# TaPtS4 (P2/m): pressure required for a given lattice parameter a

Target: a lattice parameter a of 5.3214 Å within 0.0100 Å for TaPtS4 (P2/m). Variable: pressure. Calculations: PBE+D3(BJ), VASP 6.6.1. Given: calculations can be carried out at 0, 1, 2 and 3 GPa and at no intermediate or further setting.

The first run is at 0 GPa and gives 5.4899 Å. The value so far is too high. Since pressure usually shortens the lattice parameters, the next setting is 1 GPa, on the side this indicates. It gives 5.3961 Å. The linear estimate is about 1.8 GPa, and the nearest setting available is 2 GPa. It gives 5.3236 Å. That meets the target of 5.3214 Å within the tolerance, so no further run is needed.

The runs, in order of execution:

| pressure (GPa) | a (Å) |
|---|---|
| 0 | 5.4899 |
| 1 | 5.3961 |
| 2 | 5.3236 |